Using LAK in VASP, we search for the strain along [100] under uniaxial stress at which GaIn3As3P (Pmm2) has a uniaxial stress of 1.341 GPa, to within 0.100 GPa. Calculations are available only at -1.5, -0.75, +0.75 and +1.5 %.

The calculation at +0.75 %, the starting point, gives 0.673 GPa.
The value so far is too low. Since more stretching needs more tensile stress, the next run used +1.5 %, which gave 1.337 GPa.
This meets the target: at +1.5 %, the value is 1.337 GPa.